**A search over crystals of three elements for a chosen minimum direct gap**

Our goal is a crystal with a minimum direct gap of 2.5 eV, within 0.1 eV, among 13 crystals of three elements. With PBEsol in SIESTA, we calculate one candidate at a time until we find one. We can use the mean atomic mass, which is already known for all candidates, and which the table below lists.

| candidate | structure | mean atomic mass (u) |
|---|---|---|
| Zn3Sn2O5 | R3m | 51.4 |
| K2HgO2 | I4/mmm | 62.2 |
| LiPbBr3 | cubic perovskite | 90.8 |
| ScAlO3 | I4/mcm | 24.0 |
| LaInO3 | cubic perovskite | 60.3 |
| LuVO4 | I4_1/a | 48.3 |
| K2Na3Cl5 | I4/mmm | 32.4 |
| Lu2HgS4 | spinel | 97.0 |
| ZrInAu | half-Heusler | 134.3 |
| Mg3ZnSe4 | C2/m | 56.8 |
| KBiS2 | R-3m | 78.0 |
| Al2GaSb3 | P3m1 | 81.5 |
| MgHgSe2 | P6_3mc | 95.7 |

Earlier results for crystals of three elements show that those with a higher mean atomic mass mostly have a smaller minimum direct gap, and we use this to guide the choice of candidates.

1. The calculation for Mg3ZnSe4, our first candidate, yields 1.3 eV.
2. Because the value is below the target, we look for a lower mean atomic mass and take ScAlO3 (24.0 u). Its result is 2.7 eV.
3. From the last two results, a linear estimate gives a mean atomic mass of roughly 28.7 u. Among the candidates left, K2Na3Cl5 is nearest with 32.4 u. The result is 4.9 eV.
4. Against our expectation, the result for K2Na3Cl5 moved away from the target, a reminder that the mean atomic mass is only a rough guide. The search continues. Since we are above the target, the next candidate should have a higher mean atomic mass. We choose Zn3Sn2O5, whose mean atomic mass is 51.4 u, and get 0.6 eV.
5. A straight line through the last two results puts the target at a mean atomic mass of about 43.0 u. Of the candidates left, LuVO4 is closest, at 48.3 u. It gives 2.5 eV.

The search among the crystals is complete, since this one meets the target of 2.5 eV.